This section describes a search: at which biaxial strain in the (110) plane does the density of Zr3VC4 (Pm-3m) come to 6.71 g/cm³, within 0.02 g/cm³? The calculations were done with LDA, using CP2K. We can run the calculation at -2, -1, 0, +1 and +2 %, and at no other setting.

We start at -2 % and obtain 6.89 g/cm³. The result so far is too high, and stretching a crystal usually lowers its density. On that basis the search continues with -1 %, which returns 6.80 g/cm³. From the last two runs, a linear estimate gives about 0.0 %. At 0 %, the nearest available setting, the result is 6.70 g/cm³. This is within the tolerance, so the search ends here.